### Which thickness of a film with (110) faces gives the wanted density of states near the Fermi level for ScCu (CsCl type)

For ScCu (CsCl type), I need the thickness of a film with (110) faces that brings the density of states near the Fermi level to 1.052 states/eV per atom, within 0.010 states/eV per atom. The runs use revPBE in FLEUR MaX-R8.1. The geometries come from an earlier PBE relaxation. The available settings are 4.6, 9.2, 13.8 and 18.5 Å, and nothing in between.

At 9.2 Å the result is 0.989 states/eV per atom. Too low. One run does not show which way to go, so I try 4.6 Å. It gives 1.045 states/eV per atom. That is within the tolerance, so I stop here.